A target maximum zone-centre phonon frequency without LO shift among crystals of space group I-4

Which of these 15 crystals of space group I-4 has a maximum zone-centre phonon frequency without LO shift of 823.7 cm⁻¹, within 40.0 cm⁻¹? We find out by calculating one candidate after another with PBEsol in the unnamed code.

For every candidate, the volume per atom is available from earlier calculations. They are listed below.

| candidate | volume per atom (Å³) |
|---|---|
| ZnIn2Te4 | 32.73 |
| Cd4HgS5 | 24.83 |
| ZnBeGe2N4 | 10.22 |
| Al2GaInN4 | 11.79 |
| GaAuSiSe4 | 24.16 |
| BeAg2SnS4 | 20.56 |
| AgH2N | 11.01 |
| HfZn4SiO8 | 12.36 |
| Ca2SiGeN4 | 12.43 |
| In5AsP4 | 25.91 |
| GaAg2BS4 | 18.25 |
| ZnCuAgSnS4 | 20.77 |
| BeSO4 | 11.87 |
| CaGaInTe4 | 32.03 |
| NaCdAgSiS4 | 22.59 |

The choice is guided by earlier results for crystals of space group I-4, in which a larger volume per atom mostly meant a lower maximum zone-centre phonon frequency without LO shift.

Starting with ZnIn2Te4, we get a maximum zone-centre phonon frequency without LO shift of 181.7 cm⁻¹.

The value falls short. A smaller volume per atom should help, so Cd4HgS5, at 24.83 Å³. It gives 289.0 cm⁻¹.

Too low, so we go to a smaller volume per atom: BeAg2SnS4 (20.56 Å³), which gives 520.5 cm⁻¹.

Linear estimate from the last two results: a volume per atom of about 14.97 Å³. The closest remaining candidate is Ca2SiGeN4 (12.43 Å³). Result: 828.1 cm⁻¹.

That settles it. This crystal is the one looked for.